Screening of crystals that contain gallium for a specified mean nearest-neighbour distance

Using vdW-DF-cx in VASP, we calculated the mean nearest-neighbour distance for one candidate at a time in order to find which of 13 crystals that contain gallium reaches 2.487 Å within 0.010 Å.

For each candidate the mean atomic mass is already available, and the values are listed below.

```
candidate      structure  mean atomic mass (u)
GaInSe2           P4/mmm                 85.62
GaRu           CsCl type                 85.40
AlGa2InTe4          P3m1                 98.96
GaInSe2           P6_3mc                 85.62
GaSb         zinc blende                 95.74
AlGa2InSe4          P3m1                 74.64
AlGa3Bi2As2         Cmm2                100.49
AlGaNi2          Heusler                 53.52
AlGaIr2           P4/mmm                120.29
AlGa3Sb2As2         Cmm2                 78.69
AlGaBP3             P3m1                 33.41
Lu2MgGa          Heusler                110.99
AlGaNi2           P4/mmm                 53.52
```

Earlier data for crystals that contain gallium suggest that the mean atomic mass and the mean nearest-neighbour distance vary together: where the mean atomic mass is higher, the mean nearest-neighbour distance is mostly larger as well. The choice of candidates followed this pattern. We began with AlGa2InTe4, for which the mean nearest-neighbour distance was calculated to be 2.636 Å. With the result above the target, the search moved to AlGa3Sb2As2, whose mean atomic mass is lower at 78.69 u, and obtained 2.531 Å. Linear estimation from the two most recent results points to a mean atomic mass of about 70.20 u. Among the remaining crystals, AlGa2InSe4, with 74.64 u, is closest and gave 2.512 Å. The result lies above the target. The next candidate, AlGaNi2 (Heusler), has a lower mean atomic mass (53.52 u) and gave 2.488 Å. As the value lies within the tolerance, this is the crystal sought, found after four runs.